# Which biaxial strain in the (0001) plane gives GaIn5As5P (P3m1) the mean nearest-neighbour distance we want?

At which biaxial strain in the (0001) plane does the mean nearest-neighbour distance of GaIn5As5P (P3m1) reach 2.5830 Å, within 0.0020 Å? I answer this with PBEsol calculations in VASP. You can choose among -1.5, -0.75, 0, +0.75 and +1.5 %, since these are the settings at which runs can be done.

The first calculation is at 0 %. It gives 2.5672 Å. With the value too low, I look at what we know: stretching a crystal usually moves its atoms apart. This points me to +0.75 %, and that run gives 2.5752 Å. The linear estimate from the last two runs is about +1.48 %. I use +1.5 %, the nearest available setting, which gives 2.5824 Å. That meets the target: at +1.5 %, the result is 2.5824 Å, after three runs in total.